We search 9 crystals of space group P-3m1 for a basal-plane product of resistivity and mean free path of 9.19 ×10⁻¹⁶ Ω m². The tolerance is 0.40 ×10⁻¹⁶ Ω m². Candidates are calculated one after the other with PBE in VASP 6.6.1.

Earlier calculations provide the following values of volume per atom.

| candidate | volume per atom (Å³) |
|---|---|
| HfNb2CN2 | 11.30 |
| Al3CoRu2 | 12.97 |
| Al3Pt2 | 16.29 |
| Al3Ni2 | 13.88 |
| Hf3CN2 | 11.98 |
| Al3Pd2 | 16.26 |
| Al3RhRu2 | 13.50 |
| Zn2CdSb2 | 24.90 |
| Sc3CuRu2 | 16.73 |

This trend holds for crystals of space group P-3m1 in earlier results: a larger volume per atom mostly means a larger basal-plane product of resistivity and mean free path. It guides the next choice. First, HfNb2CN2: the basal-plane product of resistivity and mean free path is 7.35 ×10⁻¹⁶ Ω m². Since this is too low, a crystal with a larger volume per atom is taken next: Al3CoRu2, with a volume per atom of 12.97 Å³, which gives 9.19 ×10⁻¹⁶ Ω m². The result is close enough to 9.19 ×10⁻¹⁶ Ω m², so this is the crystal looked for.